**The band gap of crystals that contain nitrogen: selecting a candidate with a desired value**

Among 12 crystals that contain nitrogen, a crystal is sought with a band gap of 1.24 eV, within a tolerance of 0.20 eV. The band gap of each candidate is calculated in turn with PBE+D3(BJ), using VASP 6.6.1. The geometries were not optimised in this step, having previously been relaxed with r2SCAN.

For each candidate, the mean atomic mass is already available and is listed below.

```
candidate   structure  mean atomic mass (u)
CuPN2           I-42d                    31
ZnSiN2         Pna2_1                    30
AlIn5N6         P-4m2                    57
Al7InN8          P3m1                    26
Zn4SiGe3N8         P1                    39
InN          wurtzite                    64
AlN          wurtzite                    20
InAlN2         Pmc2_1                    42
SiGeSnN4       P2_1/m                    39
AlIn2BN4           Cm                    40
H4BrN           P-43m                    16
AlIn3N4        P6_3mc                    53
```

Previous results for crystals that contain nitrogen indicate that the band gap is mostly smaller where the mean atomic mass is higher. This relation informs the selection.

For AlIn5N6, the first candidate, the calculation yields 0.00 eV. The result lies below the target. A candidate with a lower mean atomic mass is therefore selected, namely InAlN2, at 42 u, and its calculation yields 1.37 eV. This crystal is therefore the one sought, and the search ends.